The share of Na replaced by Li at which NaBr (rock salt) reaches a target Debye temperature

For NaBr (rock salt), we search for the share of Na replaced by Li at which the Debye temperature equals 256 K within 3 K. All runs use PBEsol in Quantum ESPRESSO 7.5. Runs are possible at 0, 25, 50, 75 and 100 %, and at no other setting.

We start at 25 % and obtain 226 K. The value is too low. A single run cannot show the direction, so a second run at 0 % follows and gives 215 K. A linear estimate puts the target at about 93 %. The closest available setting is 100 %, which yields 279 K. The linear estimate from the last two runs points to about 64 %. We run at 75 %, the closest available setting, and obtain 258 K. With this run the target 256 K is met within the tolerance. The search is complete after four runs.